**Which of the films with (11-20) faces meets a target surface energy?**

Which of 14 films with (11-20) faces has a surface energy of 0.969 J/m², within 0.080 J/m²? To answer this, the surface energy is calculated candidate by candidate at the MACE-MPA-0 level using MACE.

Earlier calculations provide the mean nearest-neighbour distance for every candidate, as summarised in the following table.

```
candidate	crystal structure	film	mean nearest-neighbour distance (Å)
ZrTiN2(11-20)	R-3m	6.3 Å	2.0757
ZrHfCN(11-20)	R3m	6.5 Å	2.1411
Zn3Ag(11-20)	P-6m2	4.3 Å	2.5943
GaAs(11-20)	wurtzite	4.0 Å	2.4489
AlAg(11-20)	WC type	8.9 Å	2.7185
MgZnO2(11-20)	P3m1	9.9 Å	1.9513
CaEu(11-20)	WC type	5.8 Å	3.8965
NbAlN2(11-20)	R-3m	4.3 Å	2.0786
CoCuSn2(11-20)	P-3m1	4.0 Å	2.4926
AlBP2(11-20)	R3m	3.5 Å	1.9782
Ag2O(11-20)	CdI2 type	12.8 Å	2.2992
LaYS3(11-20)	P3m1	9.0 Å	2.6869
Si5C3(11-20)	P3m1	6.3 Å	1.8514
TiSiC2(11-20)	R3m	4.8 Å	1.8632
```

For films with (11-20) faces, earlier data suggest that the surface energy is mostly lower where the mean nearest-neighbour distance is larger, which is used to direct the search.

For the first candidate, AlAg(11-20), the calculated surface energy is 0.818 J/m².

With the value too low, a smaller mean nearest-neighbour distance is sought, and Zn3Ag(11-20) (2.5943 Å) is selected. It returns 0.782 J/m².

Contrary to expectation, Zn3Ag(11-20) takes the result further from the target. The mean nearest-neighbour distance is thus not all that matters, and the search proceeds. Since the result lies below the target, the next candidate should have a smaller mean nearest-neighbour distance. The choice is CoCuSn2(11-20) (2.4926 Å), giving 0.922 J/m².

As this matches the target within the tolerance, the crystal sought has been found and the search terminates.